We search for the thickness of a film with (001) faces at which the mean nearest-neighbour distance of TiO2 (Pnma) reaches 1.855 Å within 0.001 Å, computing each run with PBE in GPAW. The setup permits runs at 4.5, 9.1, 13.6 and 18.1 Å. No intermediate or further settings enter the calculation.

We begin with a run at 4.5 Å. It gives 1.869 Å.

An extreme setting opens the search, and its result exceeds the target. The remaining candidates therefore all lie on one side. The protocol now runs 9.1 Å and records 1.862 Å.

Since the last step helps but does not reach the target, we move on to 13.6 Å and find 1.855 Å.

The result meets the target of 1.855 Å within the tolerance, so the search stops here.

The table below lists all runs described above, in the order in which we make them.

```
thickness (Å)  mean nearest-neighbour distance (Å)
4.5                                          1.869
9.1                                          1.862
13.6                                         1.855
```